Matching a prescribed volume per atom within a set of crystals of space group P1

Among 11 crystals of space group P1, we search for one with a volume per atom of 25.18 Å³ within 0.50 Å³. Candidates are computed one by one using PBE in VASP.

For every candidate, mean atomic mass is known in advance:

| candidate | mean atomic mass (u) |
|---|---|
| Be2S3 | 22.84 |
| GaP2 | 43.89 |
| Cd2HgS3 | 86.93 |
| Mg3Be | 20.48 |
| GaIn3As4 | 89.23 |
| Si3S2 | 29.68 |
| Mg7Se | 31.14 |
| Ga2SnSe3 | 82.51 |
| RbH2 | 29.16 |
| PdW2Si5 | 76.82 |
| SnTe | 123.16 |

Among crystals of space group P1, a higher mean atomic mass has mostly gone with a larger volume per atom in earlier results. The choice of candidates follows this trend.

The calculation for Cd2HgS3 comes first and returns 26.44 Å³.

Next is PdW2Si5, whose mean atomic mass of 76.82 u is lower. Its result is 14.09 Å³.

A higher mean atomic mass is needed, and Ga2SnSe3 (82.51 u) is calculated next, returning 25.14 Å³.

Since this agrees with the target of 25.18 Å³, the search ends with this crystal.